**Search over biaxial strain in the (001) plane for a target mean nearest-neighbour distance of Fe2Pd3Pt3 (P4mm)**

This search looks for the biaxial strain in the (001) plane at which Fe2Pd3Pt3 (P4mm) reaches a mean nearest-neighbour distance of 2.748 Å, within 0.003 Å. I ran the calculations with PBE in VASP 6.6.1. Calculations can be carried out at -2.25, -1.5, -0.75 and 0 % and at no other setting.

I started at −0.75 % and obtained 2.735 Å. The last value was too low. Because stretching a crystal usually moves its atoms apart, I chose 0 % for the next run, and it gave 2.749 Å. The result lies within the tolerance of the target, so no further runs are needed. The exact target of 2.748 Å corresponds to roughly −0.054 %, interpolated between the runs.